A crystal with a chosen density among crystals of space group P-4m2 that contain oxygen

Aim: find which of 9 crystals of space group P-4m2 that contain oxygen has a density of 6.42 g/cm³, within 0.10 g/cm³. The density is calculated with PBE in Quantum ESPRESSO 7.5, one candidate at a time. Known mean atomic mass of the candidates:

```
candidate  mean atomic mass (u)
Hf3NbO8                   63.03
ZnCdO2                    52.45
TaAlO4                    45.32
ScNbO4                    33.64
MgZnO2                    30.42
LaNbO4                    49.30
GeSn3O8                   46.40
Hf3TiO8                   59.28
YNbO4                     40.97
```

The choice uses a trend seen before in crystals of space group P-4m2 that contain oxygen. Crystals of this kind with a higher mean atomic mass mostly have a higher density. GeSn3O8 is calculated first. The density is 5.73 g/cm³. Too low. So the next candidate has a higher mean atomic mass. This is LaNbO4, at 49.30 u. Result: 6.36 g/cm³. This crystal is the one sought. The search ends.